The question here concerns PbS (rock salt): what share of S replaced by Te brings its lattice parameter a to 6.03 Å, give or take 0.03 Å? Calculations with MACE-MPA-0, carried out in MACE 0.3.16, provide the answer. A run is possible at each of 0, 25, 50, 75 and 100 %, and these are the only settings we can use.

A first calculation at 100 % returns 6.57 Å. The first run already used a setting at one end of the available range, and its value came out too high. Only settings on one side of it are therefore left to try, so the search moves on to 50 %, which gives 6.33 Å. The last step went the right way but not far enough, so the next run is at 25 %, further on. It gives 6.19 Å. That step was in the right direction but too small, and a run further along at 0 % yields 6.02 Å. The run at 0 % gives 6.02 Å, which meets the target of 6.03 Å. In total, four runs were needed.